Among 12 crystals that contain sulfur, we search for one whose density is 5.62 g/cm³ within 0.10 g/cm³. The candidates are calculated one by one with BLYP, using SIESTA. The table below lists the mean atomic mass of each candidate, which is already known.

| candidate | mean atomic mass (u) |
|---|---|
| Zn4SO3 (P-43m) | 42.70 |
| CdS (rock salt) | 72.23 |
| Zr4SeS7 (R3m) | 55.69 |
| K2VCS (P-6m2) | 34.64 |
| ZrHfSi2S2 (Imma) | 65.00 |
| Hf4SeS7 (R3m) | 84.78 |
| Ca2Mg2CdCuS6 (P31m) | 41.42 |
| ZnSO4 (Pnma) | 26.91 |
| ZnS (P3_121) | 48.72 |
| VAu2CS (P-6m2) | 97.79 |
| Zn2SO (P-4m2) | 44.70 |
| Mg2SeS (P3m1) | 39.91 |

Among crystals that contain sulfur, a higher mean atomic mass mostly goes with a higher density, according to earlier results. This guided which candidate to try next.

We start with VAu2CS, which gives 8.91 g/cm³. Too high, so we move to a lower mean atomic mass. The candidate Zr4SeS7 has 55.69 u and gives 3.61 g/cm³. A straight-line estimate through the latest two results gives a mean atomic mass of about 71.66 u. Of the candidates not yet calculated, CdS lies nearest, at 72.23 u, and yields 5.47 g/cm³. Too low, so we move to a higher mean atomic mass. The candidate Hf4SeS7 has 84.78 u and gives 5.64 g/cm³. This crystal therefore meets the requirement, which completes the search after four runs.